# Locating a target surface energy within films with (11-20) faces

The question is which of 9 films with (11-20) faces has a surface energy equal to 1.77 J/m² to within 0.06 J/m². Candidates are calculated one after another with PET-OMat-S, using UPET. The mean nearest-neighbour distance of each candidate, known from earlier calculations, is listed below.

```
candidate	crystal structure	film	mean nearest-neighbour distance (Å)
LaCuO2(11-20)	R-3m	7.7 Å	1.93
Al2Ga3As5(11-20)	R3m	4.0 Å	2.42
CdTe(11-20)	wurtzite	7.0 Å	2.81
AlAs(11-20)	wurtzite	8.0 Å	2.44
ScBC(11-20)	P6_3/mmc	8.7 Å	1.90
NiAs(11-20)	NiAs type	7.2 Å	2.35
MnZnSe2(11-20)	P3m1	4.0 Å	2.43
Al6CoNiRu(11-20)	P3m1	4.0 Å	2.37
AlGa3InP5(11-20)	R3m	3.9 Å	2.33
```

The choice is guided by earlier results for films with (11-20) faces: in these, the surface energy is mostly lower where the mean nearest-neighbour distance is larger.

The first candidate is MnZnSe2(11-20). Its surface energy is 0.28 J/m².

To raise the result, ScBC(11-20) is chosen, whose mean nearest-neighbour distance is smaller (1.90 Å). Its value is 1.93 J/m².

From a linear estimate, the target corresponds to a mean nearest-neighbour distance near 1.95 Å. LaCuO2(11-20), with 1.93 Å, is the nearest remaining choice and gives 0.68 J/m².

The search ends here without a candidate. According to the rule that guided it and the values computed so far, the wanted crystal would have a mean nearest-neighbour distance from 1.90 Å to 1.93 Å, and none of the candidates not yet computed lies in that interval. Of the crystals computed, ScBC(11-20) came closest, at 1.93 J/m².